This memo sets out a search among 11 crystals that contain bismuth for a degree of spin polarisation near the Fermi level of 99.15 % within 4.00 %, calculating one candidate at a time with PBEsol in SIESTA.

For guidance, the mean atomic mass of each candidate, already known, is tabulated below.

| candidate | structure | mean atomic mass (u) |
|---|---|---|
| BiFeO3 | cubic perovskite | 62.56 |
| MnRhBiAs | P3m1 | 110.44 |
| AlFeBi2O6 | C2/m | 59.68 |
| NiBiO3 | Imma | 63.13 |
| LaV2BiO6 | R32 | 54.58 |
| SrCaMn2Bi4 | P4mm | 134.19 |
| Fe2BiSbO6 | R3 | 53.84 |
| CaMn2CdBi4 | Pmm2 | 137.29 |
| FeRuBi2O6 | C2/m | 67.09 |
| AlRuBi2O6 | C2/m | 64.20 |
| InCo4Bi | P-6m2 | 93.26 |

Earlier results for crystals that contain bismuth show that those with a higher mean atomic mass mostly have a lower degree of spin polarisation near the Fermi level. This guides the choice of candidates. First candidate: FeRuBi2O6, giving a degree of spin polarisation near the Fermi level of 30.48 %. Next comes Fe2BiSbO6, chosen for its lower mean atomic mass of 53.84 u because the last result was too low, and it yields 99.34 %. This crystal meets the requirement, and no further candidates need checking.